Among 10 crystals that contain cobalt, we looked for a net spin moment per atom of 1.94 μB, within 0.08 μB. The net spin moment per atom was computed with AM05 in VASP 6.6.1 for one candidate at a time. Before these calculations, the structures were relaxed with PBE.

The table below lists the density of states near the Fermi level of each candidate from earlier calculations.

```
candidate  structure  DOS within 0.2 eV of the Fermi level (states/eV per atom)
MnCoO2      I4_1/amd                                                       1.13
CoNiPt2         Pmmm                                                       1.21
Fe2CoPd       P4/mmm                                                       0.75
Mn2CoSnO6         R3                                                       0.42
Fe5CoRh4        P4/m                                                       0.95
CoAgSnSb      Pmn2_1                                                       0.66
CoPd            C2/m                                                       1.23
Fe4CoNi2        R-3m                                                       1.24
Co5Cu3         P-6m2                                                       0.85
CoGe2      CdI2 type                                                       0.71
```

For crystals that contain cobalt, earlier results show that the net spin moment per atom is mostly larger where the density of states near the Fermi level is higher. The search made use of this. The first calculation, for CoAgSnSb, gives 0.06 μB. The result falls short of the target. Fe4CoNi2, with its higher density of states near the Fermi level of 1.24 states/eV per atom, gives 1.98 μB. The target is met by Fe4CoNi2, at 1.98 μB.